For Na2SrGeS4 (I-42m), the strain along [001] under uniaxial stress that gives a minimum direct gap of 2.88 eV, within 0.01 eV, is sought here with r2SCAN in GPAW 26.7.0. The accessible settings are limited to -3, -1.5, 0, +1.5 and +3 %, and no intermediate values can be run.

The search starts at 0 %, which gives 2.93 eV. To find the direction, a second run is made at +1.5 %, because the first value is too high. The result is 2.90 eV. A straight line through the last two runs reaches the target at about +2.5 %. The nearest available setting is +3 %, which gives 2.88 eV. That result lies within the tolerance, so the search stops here after three runs.